I looked for the share of Te replaced by Se that brings the volume per atom of BeTe (zinc blende) to 22.2 Å³, within 0.3 Å³, using PBE+D3(BJ)+SOC in SIESTA. The calculations can only be done at 0, 25, 50, 75 and 100 %. Any answer has to come from that set.

I started at 75 % and got 18.0 Å³. The value is below the target, but a single run doesn't show the direction. A second run at 50 % gives 19.0 Å³. The value moved towards the target without reaching it, so 25 %, further along, is next. It comes out at 20.1 Å³. Still not there, though the change went the right way. The next run, at 0 %, gives 22.1 Å³. So the answer is 0 %, where the value comes out at 22.1 Å³ (22.2 Å³ wanted), after four runs.